**The strain along [11-20] under uniaxial stress at which Li2TaNbO6 (R-3) attains a given minimum direct gap**

For Li2TaNbO6 (R-3), the aim is a minimum direct gap of 2.937 eV, within 0.004 eV, by adjusting the strain along [11-20] under uniaxial stress. Each run is calculated with PBE in SIESTA. Before these calculations, the structures were relaxed with PBEsol. No settings other than -1, 0, +1 and +2 % were accessible to the calculations.

A first calculation at +2 % gives 2.896 eV.

The first run, at the extreme end of the available settings, gives a value below the target, so only the settings on one side remain. The next is +1 %, which gives 2.936 eV.

The result meets the target of 2.937 eV within the tolerance, so the search stops here.